The aim here is to find the strain along [010] under uniaxial stress at which the volume per atom of InPO4 (Pnma) reaches 12.57 Å³, within 0.01 Å³. Calculations with PET-OMAD-S in UPET provide the answer. Because runs can only be performed at -2.4, -1.2, 0, +1.2 and +2.4 %, the question comes down to choosing among these settings.

Starting at -2.4 %, the calculation returns 12.35 Å³. It is known that stretching a crystal usually gives it more volume. Since the value found so far is too low, the search shifts accordingly to -1.2 %, where the result is 12.42 Å³. A linear estimate from the last two runs points to roughly +1.4 %, so the next run uses the nearest available setting, +1.2 %, and yields 12.57 Å³. The result sits close enough to the target to count as a hit, and the search finishes after three runs.